## Tuning the volume per atom of CrSb2 (Pnn2) by strain along [010] under uniaxial stress

Looking for the strain along [010] under uniaxial stress that gives CrSb2 (Pnn2) a volume per atom of 22.69 Å³ (within 0.01 Å³). Using CHGNet 0.3.0 in the chgnet package. We can compute at -3.6, -2.4, -1.2 and 0 % and at no other settings.

At 0 % the value is 22.73 Å³. −1.2 % is next, because stretching a crystal usually gives it more volume and the value so far is too high. It gives 22.69 Å³. The result is within the tolerance. The search is finished after two runs.